Search among crystals that contain gallium for a wanted density

Aim: among 11 crystals that contain gallium, find one with a density of 4.927 g/cm³, within 0.100 g/cm³. Candidates are calculated one by one with PBEsol in GPAW. Listed below, the mean atomic mass of every candidate, known beforehand.

| candidate | mean atomic mass (u) |
|---|---|
| ZnGa2S4 (I-4) | 47.6 |
| MgGa5 (P-6m2) | 62.2 |
| Ga3AlAs4 (P3m1) | 67.0 |
| Ga4Ag (P-6m2) | 77.4 |
| AlGaBi2 (R3m) | 128.7 |
| Sc2GaInSe6 (P-6m2) | 74.8 |
| GaN (zinc blende) | 41.9 |
| Ga4BiSb3 (Pmm2) | 106.6 |
| GaAuS2 (P-3m1) | 82.7 |
| Ga2Cu2Se3S (I4/mmm) | 66.9 |
| CaLiGa (P-6m2) | 38.9 |

Guide for the search: in crystals that contain gallium, earlier results pair a higher mean atomic mass mostly with a higher density.

First candidate: ZnGa2S4, with a density of 3.833 g/cm³. Since the value is below the target, Ga3AlAs4 follows, with its higher mean atomic mass of 67.0 u. It gives 4.836 g/cm³. The target was 4.927 g/cm³, and this crystal meets it. Search stopped after two runs.